The shear modulus of crystals that contain indium: looking for a match

Here, 13 crystals that contain indium are candidates for a shear modulus of 70.74 GPa, with a tolerance of 2.00 GPa. Their shear moduli are calculated singly with SevenNet-0, run in SevenNet 0.13.0, until one fits. For each candidate, the mean nearest-neighbour distance is already known from previous calculations:

| candidate | structure | mean nearest-neighbour distance (Å) |
|---|---|---|
| Ca3InO | Pm-3m | 2.636 |
| Sc2InN3 | P-3m1 | 2.264 |
| Ga2In2SbP3 | Cm | 2.499 |
| Sc3InO6 | Pm | 2.077 |
| Al3In5P8 | R3m | 2.466 |
| GaInCuAgO4 | P3m1 | 2.015 |
| AlGaInAs3 | Cm | 2.513 |
| GaIn4Sb3As2 | I-4m2 | 2.734 |
| AlGaIn2As2P2 | Pm | 2.472 |
| LiLa3In4 | I4mm | 3.198 |
| AlGa3InSb5 | Imm2 | 2.717 |
| LaIn2SiGe | I4mm | 2.815 |
| AlGaInN3 | I4mm | 2.013 |

Among crystals that contain indium, previous calculations indicate that a larger mean nearest-neighbour distance usually goes with a lower shear modulus. This trend informs which candidate to examine next.

Calculated first, AlGa3InSb5 has a shear modulus of 14.90 GPa.

With the value below the target, AlGaInN3 is chosen for its smaller mean nearest-neighbour distance of 2.013 Å. Its result is 71.68 GPa.

This is the crystal the search was meant to find, and it took two runs to reach it.